Finding the biaxial strain in the (001) plane for a target volume per atom in Mn3GaN (Pm-3m)

For Mn3GaN (Pm-3m), the biaxial strain in the (001) plane is varied until the volume per atom reaches 10.913 Å³, within 0.040 Å³. Each value comes from MACE-MPA-0 in MACE 0.3.16. Only the settings -3, -1.5, 0, +1.5 and +3 % are available for runs.

At -1.5 %, the calculation gives 10.784 Å³.
So far the result is too low. It is known that stretching a crystal usually gives it more volume, so 0 % is the next setting to try. It gives 11.003 Å³.
The search ends without a match. The target of 10.913 Å³ falls between the results of the neighbouring settings -1.5 % and 0 %, and both miss it by more than the tolerance. 0 % comes closest, at 11.003 Å³. Linear interpolation puts the target near -0.6 %.